### A search over the biaxial strain in the (111) plane for a chosen maximum zone-centre phonon frequency without LO shift of SiC (zinc blende)

We determine, through calculations with PBEsol in VASP, the biaxial strain in the (111) plane at which the maximum zone-centre phonon frequency without LO shift of SiC (zinc blende) equals 777.6 cm⁻¹ within 1.0 cm⁻¹. Because the runs could be performed only at -1, 0, +1 and +2 %, the search for the wanted value is restricted to these settings.

The first run, at 0 %, gives 786.2 cm⁻¹. Since the value is too high and one point gives no direction, we try +2 % next, which yields 775.4 cm⁻¹. The results at 0 % and +2 % enclose the target, so +1 %, between them, is tried next. It yields 780.5 cm⁻¹. The target of 777.6 cm⁻¹ falls between the results for +1 % and +2 %, and since no setting lies between these two, the search stops here without success. Of the pair, +2 % comes closest, at 775.4 cm⁻¹. A linear estimate between the two gives about +1.6 %.